Target: a lattice parameter c of 8.82 Å for SiGeO4 (P6_3), within 0.01 Å. Setting to vary: pressure. Each value is calculated with PBE in Quantum ESPRESSO. The available settings are 0, 3, 6, 9 and 12 GPa. No other values can be run.

The search begins at 0 GPa, where the value is 8.95 Å. We try 3 GPa next, because the value is too high and pressure usually shortens the lattice parameters. The run gives 8.91 Å. From the last two runs, a linear estimate gives about 9.8 GPa. The closest setting we can use is 9 GPa. This gives 8.82 Å. That is close enough to 8.82 Å. We stop here.